**Finding the pressure that gives BaSrMnWO6 (F-43m) a desired mean nearest-neighbour distance**

At which pressure does the mean nearest-neighbour distance of BaSrMnWO6 (F-43m) come to 2.0633 Å, within 0.0040 Å? We settle this by calculations with PBEsol in GPAW. Calculations are available only at the following settings: 0, 4, 8 and 16 GPa.

The first run, at 0 GPa, gives 2.1311 Å.
The value so far is too high. Since pressure usually brings the atoms closer together, the next setting to try is 8 GPa, which gives 2.1024 Å.
Following a straight line through the previous two results leads to about 18.9 GPa, so the next run is at 16 GPa. It gives 2.0606 Å.
The result lies within the tolerance of the target value, so no further runs are needed.